## Picking one crystal from crystals that contain cadmium by its band gap

Among 11 crystals that contain cadmium, one with a band gap of 0.835 eV, within 0.100 eV, is sought. Each candidate gets its own PW91 calculation in GPAW 26.7.0. Before these runs, all structures were relaxed using PBEsol. Known mean atomic mass of each candidate:

| candidate | mean atomic mass (u) |
|---|---|
| ZnCd2Te3 (P3m1) | 112.2 |
| Al2CdS4 (I-4) | 42.1 |
| Cd4SeS3 (P-43m) | 78.1 |
| AlGaCdS4 (I-4) | 48.2 |
| Mg7CdTe2Se2S4 (Pm) | 51.5 |
| Zn3CdTeSe3 (Cm) | 84.1 |
| Cd2CuO3 (Immm) | 56.1 |
| Cd2TeSe (P3m1) | 107.8 |
| CdCu2SnSe4 (I-42m) | 84.3 |
| CdTe (NiAs type) | 120.0 |
| Al2CdTe2Se2 (C2) | 82.8 |

In crystals that contain cadmium, mean atomic mass is a useful guide, since earlier results mostly pair a higher mean atomic mass with a smaller band gap. A first calculation for AlGaCdS4 gives 2.506 eV. Since the value is too high, CdCu2SnSe4 is tried next for its higher mean atomic mass of 84.3 u. It gives 0.000 eV. Linear estimate from the last two results: a mean atomic mass of about 72.3 u. Next is Cd4SeS3 (78.1 u), the closest left, with 0.923 eV. Close enough to 0.835 eV, so this crystal is the one looked for.